### Reaching a set electron affinity in GaAs (wurtzite) by changing the thickness of a film with (10-10) faces

For GaAs (wurtzite), which thickness of a film with (10-10) faces brings the electron affinity to 3.306 eV, within 0.010 eV? We calculate it with PBE0@PBE, using GPAW. The atoms sit where a prior PBEsol relaxation put them. The available runs are at 3.5, 6.9, 10.4 and 13.9 Å only.

We start at 3.5 Å and get 2.886 eV. The first run used a setting at the end of the range. Its result was too low. Only settings on one side remain. The next run uses 10.4 Å. It gives 3.334 eV. The runs at 3.5 Å and 10.4 Å enclose the target. A run at 6.9 Å, between them, gives 3.305 eV. That is within the tolerance, so the search stops here.